We search among 15 crystals of space group I-4m2 for one whose effective electron mass equals 0.614 mₑ to within 0.020 mₑ. Each candidate is calculated in turn, using PBE in CP2K. It should be kept in mind that the geometries come from a prior relaxation with PBEsol.

The band gap of every candidate is already known from earlier calculations, as the following table shows.

\begin{tabular}{lr}
\hline
candidate & band gap (eV) \\
\hline
Li2ScInO4 & 3.01 \\
YSc2InN4 & 0.74 \\
Al2InB5N8 & 3.13 \\
Mg5TeSe4 & 1.90 \\
HfSi2SnO8 & 2.77 \\
Ga2InAs2P & 0.40 \\
Hf2GeSnO8 & 3.29 \\
ZrSO & 0.31 \\
Hf2SiGeO8 & 4.86 \\
MnCd2S3 & 1.12 \\
Al2Ga5InN8 & 1.80 \\
Al6GaSb7 & 0.99 \\
YSc2AlGa4N8 & 1.76 \\
Hf2SiSnO8 & 3.62 \\
Cd5TeSe4 & 0.47 \\
\hline
\end{tabular}

In earlier results for crystals of space group I-4m2, a larger band gap has mostly been accompanied by a larger effective electron mass. We use this trend to decide which of the candidates to examine.

The search begins with YSc2InN4, which yields 0.291 mₑ.

Being below the target, the result points toward a larger band gap, so we calculate Al2InB5N8 (3.13 eV) and find 0.487 mₑ.

The linear estimate based on the two most recent results is a band gap of about 4.68 eV. Hf2SiGeO8 comes closest among the remaining crystals, at 4.86 eV, and gives 0.602 mₑ.

With that, the search is over, since this crystal matches the target within the tolerance after three runs.